For MoSe2 (single layer), we searched for the strain along the line at right angles to a shortest lattice vector under uniaxial stress yielding a band gap of 1.364 eV within 0.006 eV, with each run calculated at the PBE level in ABINIT 10.8.3. Runs can be carried out only at -1.2, 0, +1.2 and +2.4 %, with no intermediate settings.

We began at 0 %, which yields 1.444 eV. This is too high, and since a single run does not show which direction to take, a second run was made at +2.4 %, giving 1.362 eV. The value is within the tolerance, which ends the search.